Effective hole mass of crystals of space group C222: locating a target value

Problem: which of 9 crystals of space group C222 has an effective hole mass of 0.22 mₑ, within 0.02 mₑ? The effective hole mass is calculated with PBEsol in VASP 6.6.1, one candidate at a time.

For each candidate, the band gap is already available from previous calculations:

```
candidate	band gap (eV)
Rb3Ga4TlTe4Se4	1.237
MgZn5O6	1.005
Y3AlGa4N8	1.765
Al6AsP5	1.322
AlIn2As3	0.328
Y3AlGa3InN8	1.707
Al3AsP2	1.213
Al3SbAs2	0.813
SnC2O6	2.332
```

For crystals of space group C222, earlier results indicate that the effective hole mass is mostly larger where the band gap is larger. The choice of candidates follows this trend. First candidate: Al3AsP2, with 0.30 mₑ. Since the value exceeds the target, we move to a smaller band gap and take MgZn5O6, whose band gap is 1.005 eV. The result is 0.52 mₑ. MgZn5O6 breaks the rule of thumb: its result is further from the target. Other factors than the band gap matter here. The search continues. To lower the result, Al3SbAs2 is taken next, with a smaller band gap of 0.813 eV. It gives 0.21 mₑ. The result is within the tolerance, so this is the crystal that was looked for.